### Protocol: the biaxial strain in the (001) plane needed for a target volume per atom of Ca (fcc)

Aim: the biaxial strain in the (001) plane that brings the volume per atom of Ca (fcc) to 38.508 Å³, within 0.080 Å³. Method: PBE+D3(BJ) in VASP. I can run the calculations only at the following settings: -4.5, -3, -1.5 and 0 %.

At -1.5 %, the first calculation yields 39.726 Å³. The result so far is too high. Since stretching a crystal usually gives it more volume, I move to -4.5 %, which gives 38.512 Å³. This is close enough to 38.508 Å³, so no further run is needed.